The target is a lattice parameter c of 29.1181 Å for Bi2Te3 (R-3m), with a tolerance of 0.0300 Å. The pressure is varied between runs, each calculated with r2SCAN in VASP 6.6.1. At settings other than 0, 1, 2 and 3 GPa, no runs could be done.

The search begins at 3 GPa, where the result is 28.9418 Å.

It is known that pressure usually shortens the lattice parameters. With the current value too low, the search therefore moves to 2 GPa, where the result is 29.1321 Å.

This result is close enough to the target of 29.1181 Å, so the search stops here, after two runs in total.